### Finding the strain along [001] under uniaxial stress at which Sc2O3 (C2/m) has a desired volume per atom

To establish the strain along [001] under uniaxial stress at which the volume per atom of Sc2O3 (C2/m) equaled 12.107 Å³ to within 0.010 Å³, a series of PET-OMat-S calculations was run in UPET 0.3.1. Only the settings -3.6, -2.4, -1.2 and 0 % were available for the calculations.

At 0 %, the initial run resulted in 12.332 Å³. It is known that stretching a crystal usually gives it more volume. As the current value was too high, -1.2 % was tried next and yielded 12.258 Å³. A linear estimate based on the last two runs gave about -3.6 %, and the next calculation was made at the nearest setting, -3.6 %. It gave 12.111 Å³. This met the target of 12.107 Å³ within the tolerance, completing the search after three runs.